This section determines the biaxial strain in the (001) plane at which the mean nearest-neighbour distance of Ti4TaW3C4 (Cm) reaches 2.107 Å, within 0.001 Å. The answer is obtained from r2SCAN calculations in VASP. The available runs are restricted to the settings 0, +1, +2 and +3 %.

Starting at 0 %, the calculation returns 2.101 Å. As the current value is too low and stretching a crystal usually moves its atoms apart, the search moves to +1 %. The result there is 2.106 Å. The result agrees with the target of 2.107 Å within the tolerance, so no further run is needed.